Screening crystals that contain cadmium for a target band gap

Here the question is which of 11 crystals that contain cadmium reaches a band gap of 0.522 eV, give or take 0.060 eV. The band gap is computed for one candidate at a time, with PBEsol in GPAW 26.7.0. The atomic positions and cell shapes had already been relaxed with PBE, not with the method used for these calculations.

The following table lists the candidates together with their known mean atomic mass.

| candidate | structure | mean atomic mass (u) |
|---|---|---|
| Zn3CdTe2Se2 | Cmm2 | 90 |
| Mn2CdFe4Pb | R-3m | 82 |
| Al2Cd | I4/mmm | 55 |
| MgCd3Se4 | P-43m | 85 |
| Cd2SnF6 | I4/mmm | 51 |
| CdAl2O4 | Pnma | 33 |
| CaZnCd2O4 | Cm | 49 |
| Cd3TeSe2 | P3m1 | 104 |
| Cd2P3Cl | C2/c | 59 |
| Rb2Cd8As3P3 | P2/m | 87 |
| CdBi2O6 | P4_2/mnm | 70 |

Among crystals that contain cadmium, a higher mean atomic mass has mostly gone with a smaller band gap in earlier results. This guides which candidate to try next.

The first candidate is Cd3TeSe2, and its band gap comes out as 0.000 eV.

Because the last result is too low, the next choice is Zn3CdTe2Se2, a crystal with a lower mean atomic mass (90 u). It gives 0.554 eV.

This crystal meets the target within the tolerance, and no further candidates need to be checked.